At what strain along [1-100] under uniaxial stress does the volume per atom of BN (P6_3/mmc) reach 8.69 Å³, within 0.02 Å³? Calculations with LDA in GPAW answer this. Each run must use one of the listed settings. These are -1.5, 0, +1.5 and +3 %.

First try: +3 %. This gives 8.80 Å³. Our value is too high. Because stretching a crystal usually gives it more volume, the search moves toward 0 %. That run gives 8.59 Å³.

A straight line through the last two runs reaches the target near +1.4 %. The closest available setting is +1.5 %. It gives 8.70 Å³. It meets the tolerance. In total the search took three runs.